Which of 12 crystals of space group R3m has a density of 10.672 g/cm³, within 0.200 g/cm³? We calculate the density one candidate at a time with PET-MAD-S 1.6 in UPET.

The mean atomic mass is already known for each candidate and is listed below.

```
candidate    mean atomic mass (u)
Li4MgHg2Ge                   65.7
InAuSeS                     105.7
CuBiTe2                     131.9
Cd3Pt2Sn                    141.0
GaIn6As5N2                   82.9
Al4GaAs5                     55.2
GaIn6Sb2As5                  98.3
AgTeCN                       65.4
TiAlCN                       25.2
LiCNO                        12.2
TaGaC2                       68.7
Mg2Zn3O5                     32.5
```

We are guided by a trend from earlier results for crystals of space group R3m: a higher mean atomic mass mostly comes with a higher density.

We start with CuBiTe2, which gives 6.626 g/cm³.

The result is below the target. Next is Cd3Pt2Sn, with a higher mean atomic mass of 141.0 u, giving 10.762 g/cm³.

That matches the target of 10.672 g/cm³, so this is the crystal sought.